A target minimum direct gap of 1.694 eV, with a tolerance of 0.006 eV, is set for ZrHf2Se4S2 (single layer). The required strain along the line at right angles to a shortest lattice vector under uniaxial stress is located by calculations with r2SCAN in the unnamed plane-wave code. Calculations can be carried out at 0, +0.75, +1.5 and +2.25 % and at no other settings.

The first run, at 0 %, gives 1.772 eV. The first run was made at one end of the available settings, and its value was too high. Only settings on one side remain, so +1.5 % was run next. It gave 1.691 eV. With 1.691 eV at +1.5 %, the target is reached. For exactly 1.694 eV, interpolation between the runs indicates a setting of about +1.444 %.